Which of the crystals that contain scandium has the wanted bulk modulus

We look among 11 crystals that contain scandium for one with a bulk modulus of 77.2 GPa, within 5.0 GPa. The bulk modulus is calculated with PET-OMAD-S in UPET 0.3.1, one candidate after another.

As a starting point, earlier calculations supply the mean nearest-neighbour distance of each candidate, summarised below.

| candidate | mean nearest-neighbour distance (Å) |
|---|---|
| Y2Sc2AlN5 (C2/m) | 2.1816 |
| Sc4Sb3As (Pm-3m) | 2.8588 |
| ScVSiGe (Pm) | 2.5103 |
| Sc2Se3 (R-3c) | 2.6559 |
| ScAlGa4N6 (P3m1) | 1.9467 |
| Sc2GeS4 (Cccm) | 2.5473 |
| Sc4Al2InN7 (Cm) | 2.1392 |
| Lu2Sc3N5 (Immm) | 2.2479 |
| YSc3GaInN6 (Cm) | 2.1951 |
| ScCu2 (I4/mmm) | 2.6353 |
| ScN (NiAs type) | 2.2603 |

Earlier results for crystals that contain scandium show that those with a larger mean nearest-neighbour distance mostly have a lower bulk modulus. We use this to guide the choice among the candidates. For ScAlGa4N6, the first candidate, the calculation yields 173.3 GPa. Since the value is too high, we choose ScVSiGe, which has a larger mean nearest-neighbour distance of 2.5103 Å. The calculation yields 127.0 GPa. We are above the target, so a crystal with a larger mean nearest-neighbour distance comes next. For Sc4Sb3As, with 2.8588 Å, the value is 73.9 GPa. Since the result falls within the tolerance, the search ends with this crystal.